Which of 11 crystals that contain sulfur has a minimum direct gap of 2.188 eV, within 0.070 eV? The minimum direct gap is calculated with r2SCAN in Quantum ESPRESSO, one candidate at a time. Before these calculations, all structures had been relaxed with PBE. The table lists the known mean atomic mass of each candidate.

| candidate | structure | mean atomic mass (u) |
|---|---|---|
| Ba2HfS4 | I4/mmm | 83.06 |
| Cd2HgS3 | P3m1 | 86.93 |
| CdS | zinc blende | 72.23 |
| CdS | wurtzite | 72.23 |
| NaLiNbVS6 | R3 | 36.61 |
| Y2SO2 | P-3m1 | 48.37 |
| NaCu3SO | R3m | 43.61 |
| Zr2SN2 | P6_3/mmc | 48.50 |
| AuBS2 | I-42d | 67.97 |
| ZrHfTi2S8 | Cmm2 | 51.83 |
| Al2CS | R3m | 24.51 |

Earlier results for crystals that contain sulfur show that a higher mean atomic mass mostly goes with a smaller minimum direct gap. This guides the choice.

The first candidate is AuBS2, with a minimum direct gap of 1.695 eV. Too low, so the search moves to a lower mean atomic mass and takes ZrHfTi2S8 (51.83 u), which yields 0.391 eV. For ZrHfTi2S8, the result moved away from the target. The mean atomic mass is only a rough guide, and another candidate comes next. Since the result lies below the target, NaLiNbVS6 comes next, with a lower mean atomic mass of 36.61 u. Its value is 0.977 eV. A lower mean atomic mass should raise the result, so Al2CS (24.51 u) follows and gives 2.180 eV. This crystal fits the target, and no further candidates are needed.